### On the biaxial strain in the (001) plane required for a given mean nearest-neighbour distance of NbVN2 (Pmm2)

The question is at which biaxial strain in the (001) plane the mean nearest-neighbour distance of NbVN2 (Pmm2) reaches 2.124 Å, within 0.001 Å. I approached it with PBEsol calculations in CP2K 2026.2. No settings other than 0, +0.75, +1.5 and +2.25 % can be used for the runs.

At +1.5 %, the calculation gives 2.131 Å. At this point the result is too high. It is known that stretching a crystal usually moves its atoms apart, so the search moves to +0.75 %. This gives 2.125 Å. This agrees with 2.124 Å within the tolerance, so no further runs are needed.